The biaxial strain in the (010) plane is varied until the calculated volume per atom of ZrSnSe2S2 (Cm) comes within 0.1 Å³ of 26.1 Å³. All runs use r2SCAN in VASP 6.6.1. The admissible settings for a run are limited to -3, -1.5, 0, +1.5 and +3 %.

The search begins at 0 %, where the result is 25.6 Å³. At this stage the result was too low. It is known that stretching a crystal usually gives it more volume. Accordingly, the search moved to +1.5 %, where the calculated value was 26.2 Å³.

This result lies within the tolerance, and the search ended. An interpolation between the runs gives about +1.25 % for exactly 26.1 Å³.